Which share of Hg replaced by Zn brings the lattice parameter a of Cd4Hg2Se5S (Cm) to 4.306 Å, within 0.007 Å? PBE calculations in the unnamed code give the answer. We can run at 0, 25, 50, 75 and 100 % only.

Starting at 25 % gives 4.333 Å. That is too high, and one run does not show which way to go, so a second run follows at 50 %: 4.302 Å.

With this result inside the tolerance, the search is complete. An interpolation between runs gives about 46.8 % for exactly 4.306 Å.